Aim: to find the share of Al replaced by In at which the Debye temperature of AlN (zinc blende) reaches 658.9 K, within 30.0 K. Method: optB88-vdW calculations in SIESTA. The protocol allows calculations at 0, 25, 50, 75 and 100 % and at no intermediate or further settings.

First setting: 75 %. Result: 423.7 K.
Too low. To learn which direction raises it, the next run is at 50 %, which gives 523.4 K.
On a linear estimate the target lies at about 16 %. Of the settings available, 25 % is nearest. It gives 678.7 K.
This meets the target of 658.9 K within the tolerance, and the search stops here.